**Biaxial strain in the (110) plane required for a given minimum direct gap of BeO (zinc blende)**

Question: at which biaxial strain in the (110) plane does the minimum direct gap of BeO (zinc blende) reach 8.00 eV, within 0.03 eV? Calculations with MS-B86bl in VASP 6.6.1 are used to answer it. The available settings are restricted to -1, 0, +1 and +2 %.

Run 1 is made at 0 %. Result: 7.85 eV. The result falls short of the target, and one run gives no direction. The second run, at -1 %, yields 7.98 eV. That lies within the tolerance, so no further run is needed. Total: two runs.